# Matching a wanted effective hole mass among crystals of space group P3m1 that contain selenium

In this exercise we look among 11 crystals of space group P3m1 that contain selenium for one with an effective hole mass of 0.42 mₑ, within 0.01 mₑ. The effective hole mass is calculated for one candidate at a time with r2SCAN in VASP.

The following table shows the minimum direct gap for each candidate, as obtained in earlier calculations.

```
candidate,minimum direct gap (eV)
Zn2CdTeSe2,0.3
MgZn2SeS2,2.3
Mg5Hg3SeS7,0.9
Cd5HgSe2S4,0.8
Zn6TeSe3S2,0.8
Mg3Cd3Te5Se,1.2
Zn2CdSe3,1.3
Ca8MgCdSe10,1.7
Zn6Te2Se3S,0.9
MgZnPbSe3,1.7
Cd4Hg2Se3S3,0.4
```

We can guide the search with a trend seen in earlier results for crystals of space group P3m1 that contain selenium: where the minimum direct gap is larger, the effective hole mass is mostly larger as well.

The calculation for Zn6TeSe3S2, our first candidate, yields 0.33 mₑ.

Because the value is below the target, we look for a larger minimum direct gap and take Mg3Cd3Te5Se (1.2 eV). Its result is 0.37 mₑ.

That falls short of the target, so we move to Zn2CdSe3, which has a larger minimum direct gap of 1.3 eV. The calculation gives 0.37 mₑ.

Since we are below the target, the next candidate should have a larger minimum direct gap. We choose Ca8MgCdSe10, whose minimum direct gap is 1.7 eV, and get 0.42 mₑ.

With this result the search is over, because this crystal is the one being sought.